The task is to find the strain along [001] under uniaxial stress at which the density of SiO2 (rutile) reaches 4.400 g/cm³, within 0.006 g/cm³. This is determined by calculations with non-SCC DFTB in DFTB+. Calculations are available only at the following settings: 0, +1.5, +3 and +4.5 %.

The first run, at 0 %, gives 4.446 g/cm³. Given that the present value is too high and that stretching a crystal usually lowers its density, the appropriate next setting is +3 %. It gives 4.381 g/cm³. A linear estimate from the last two points puts the target near +2.1 %. The run at +1.5 %, the closest available setting, gives 4.413 g/cm³. The search ends without a match. Between the adjacent settings +1.5 % and +3 % the result crosses the target of 4.400 g/cm³, yet both results lie outside the tolerance. Best result: 4.413 g/cm³, at +1.5 %. Estimated setting for 4.400 g/cm³ by linear interpolation: about +2.1 %.